We want the pressure at which SrCaTi2O6 (I-42m) has a volume per atom of 11.41 Å³, to within 0.02 Å³. The runs below use PET-MAD-S 1.6+D3(BJ) in UPET. Only the settings 0, 2, 4 and 6 GPa can be used here, so any value in between has to be judged from these runs.

The first run, at 6 GPa, gives 11.07 Å³. At this point the result is too low. It is known that pressure lowers the volume per atom. Following that, the next run uses 4 GPa, and the value there is 11.18 Å³. Fitting a straight line to the last two runs gives about -0.2 GPa. The nearest available setting, 0 GPa, yields 11.42 Å³. This falls inside the tolerance, so no further runs are needed. In total the search took three runs.